Which of these 11 crystals of space group P3m1 that contain tellurium reaches a band gap of 1.0 eV, to within 0.1 eV? To find out, we run r2SCAN+D3(BJ) calculations in GPAW 26.7.0, one crystal after another. We started from structures that had been relaxed with PBE. Each candidate's mean atomic mass is available from the outset and is listed below.

| candidate | mean atomic mass (u) |
|---|---|
| ZnBeTeSe | 70.24 |
| Cd2HgTe3 | 134.70 |
| Zn2TeSe | 84.33 |
| Zn3PbTe4 | 114.22 |
| Mg2Cd2TeS3 | 62.15 |
| Zn3CdTe4 | 102.37 |
| HgZnTe2 | 130.29 |
| Cd2Hg2TeS3 | 106.22 |
| Zn3HgTe4 | 113.39 |
| MgZn3Te4 | 91.36 |
| MgZn2CdTe4 | 97.23 |

In earlier results for crystals of space group P3m1 that contain tellurium, the band gap was mostly smaller where the mean atomic mass was higher. We use that to pick the next candidate.

1. To begin, we calculate Cd2Hg2TeS3 and obtain 0.0 eV.
2. We need to go up, so we try ZnBeTeSe, whose mean atomic mass of 70.24 u is lower. The calculation gives 1.8 eV.
3. From the last two results, a linear estimate gives a mean atomic mass of about 86.23 u. Zn2TeSe, at 84.33 u, is the closest remaining candidate, and the calculation gives 0.9 eV.

The result lies within the tolerance, which makes this crystal the answer.